### Finding the thickness of a film with (101) faces that gives PtS (P4_2/mmc) a chosen minimum direct gap

At what thickness of a film with (101) faces does the minimum direct gap of PtS (P4_2/mmc) reach 0.463 eV, within 0.010 eV? We answer this with calculations using PBEsol in GPAW 26.7.0. Before these calculations, the structures were relaxed with a different method, PBE. Only the following settings are available for runs: 9.2, 12.2, 15.3 and 18.3 Å.

A first calculation at 12.2 Å yields 0.342 eV. The first value lies below the target. To learn which way to move, we add a run at 9.2 Å, giving 0.465 eV. The value falls within the tolerance, so no further runs are needed. In all, the search took two runs.